# Choosing the pressure for a target mean nearest-neighbour distance in BaTiSO2 (P4/mmm)

The task is to find the pressure at which the mean nearest-neighbour distance of BaTiSO2 (P4/mmm) reaches 2.2773 Å, within 0.0030 Å. We answer this with MACE-MPA-0+D3(BJ) calculations in MACE. Runs can only be done at the following settings: 0, 2.5, 5 and 7.5 GPa.

We start at 0 GPa and get 2.2832 Å.

The result so far is too high. Since pressure usually brings the atoms closer together, the next run uses 2.5 GPa, which gives 2.2690 Å. The search ends without a match. The results for 0 GPa and 2.5 GPa, which sit next to each other, bracket the target of 2.2773 Å, yet both miss it by more than the tolerance. 0 GPa is closer, at 2.2832 Å, and a linear estimate puts the target at about 1.0 GPa.